The question is which of 8 crystals of two elements has a minimum direct gap of 1.995 eV, within 0.200 eV. I calculated the minimum direct gap for one candidate at a time, with HISS in the unnamed code. Before these calculations, the structures were relaxed with HSE06. The mean atomic mass is already known for each candidate. Here it is:

| candidate | structure | mean atomic mass (u) |
|---|---|---|
| MgS | wurtzite | 28 |
| MgS | zinc blende | 28 |
| MgS | NiAs type | 28 |
| HfSe2 | P4_2/nmc | 112 |
| HfO2 | P4_2/nmc | 70 |
| MgF2 | rutile | 21 |
| MgS | rock salt | 28 |
| HfS2 | P4_2/nmc | 81 |

Among crystals of two elements, a higher mean atomic mass mostly goes with a smaller minimum direct gap. That is what earlier results show. It guided my choice here. HfO2 came first. Its minimum direct gap is 7.241 eV. The value is too high. Next came HfSe2, with a higher mean atomic mass of 112 u. That gives 1.159 eV. This falls short. HfS2 has a lower mean atomic mass, 81 u, so I tried it next. It gives 1.925 eV. So HfS2 fits, with a result of 1.925 eV. I needed three runs to get there.